### Matching a set volume per atom within a group of crystals that contain lutetium

The task is to find a crystal among 15 crystals that contain lutetium whose volume per atom is 22.5 Å³. A deviation of 0.7 Å³ is allowed. We calculate one candidate after another with PBEsol in GPAW.

The mean atomic mass is already known for each candidate. The table lists it.

```
candidate   structure  mean atomic mass (u)
LuTi3H8         Pm-3m                    27
LuYV2O8         I-4m2                    41
Lu2GaInSe6      P-6m2                   101
LuVO3            Imma                    55
LuCd        CsCl type                   144
CaLu2CrO6         R-3                    54
LuV2BiO8          I-4                    51
BaLu2Ti         P-6m2                   134
LuYO3        P6_3/mmc                    62
Lu2Mg3Sc        P-3m1                    78
LuCuNCl          P3m1                    72
LaLuTaNbO8         P2                    60
CsLuSeS        P2_1/m                   105
LuGa5Co        P4/mmm                    83
LuTi2BiO6      P4/mmm                    58
```

Earlier data on crystals that contain lutetium help here. In these, the volume per atom is mostly larger where the mean atomic mass is higher. This tells us which candidate to try.

We start with LaLuTaNbO8. The result is 12.6 Å³.

Too low. We move to a higher mean atomic mass and choose CsLuSeS (105 u). The result is 28.4 Å³.

A straight line through the last two results puts the target at a mean atomic mass of about 88 u. Of the remaining candidates, LuGa5Co comes nearest, with 83 u. It gives 16.2 Å³.

By a straight line through the last two results, we need a mean atomic mass of about 94 u. Lu2GaInSe6 has 101 u, the nearest value left. Its result is 26.3 Å³.

Look at the range of mean atomic mass that the search points to. It runs from 83 u to 101 u. This range follows from the results so far and from the rule that guided the search. None of the remaining candidates lies in it. Of all crystals tried in the four runs, Lu2GaInSe6 came nearest, at 26.3 Å³. So the search ends without finding the wanted crystal.